### A search of crystals of space group R3m for a prescribed band gap

The aim is to identify, among 10 crystals of space group R3m, a crystal with a band gap within 0.1 eV of 0.6 eV. The band gap is obtained with r2SCAN+rVV10 in VASP for a single candidate at a time. All structures used here were first relaxed with PBEsol.

As a guide, the table below gives the mean atomic mass, which is known for every candidate:

```
candidate    mean atomic mass (u)
Ga3In2As5                      81
Cd2TeSe                       108
Cu2IBr                         83
Cs2TeBr3Cl3                    82
Cd2PI                          96
Au2IBr                        150
Al2AsP                         40
Ag2IBr                        106
MgZnSeS                        50
Ga4SiPb                        86
```

The choice follows a trend seen in earlier results for crystals of space group R3m, in which a higher mean atomic mass mostly goes with a smaller band gap.

1. Au2IBr is calculated first and gives 0.0 eV.
2. A lower mean atomic mass is called for, as the last value was too low. For Cd2TeSe, with a mean atomic mass of 108 u, the calculation gives 0.6 eV.

The search thus ends with this crystal, whose value matches the target of 0.6 eV within the tolerance.